GaS (single layer): finding the biaxial strain in its plane that gives a chosen ionisation energy

We seek the biaxial strain in its plane at which the ionisation energy of GaS (single layer) comes to 6.274 eV, within 0.010 eV. Each run is a calculation with r2SCAN+SOC in the unnamed code. Calculations can be run only at the settings 0, +1.2, +2.4 and +3.6 %.

At 0 %, the calculation yields 6.418 eV.

With the first run at the edge of the range and its value too high, one side of the range is closed. The next run is at +1.2 %. Its value is 6.345 eV.

A linear estimate from the last two runs puts the target near +2.4 %. We run at +2.4 %, the closest available setting, and obtain 6.279 eV.

This lies within the tolerance. The search ends here.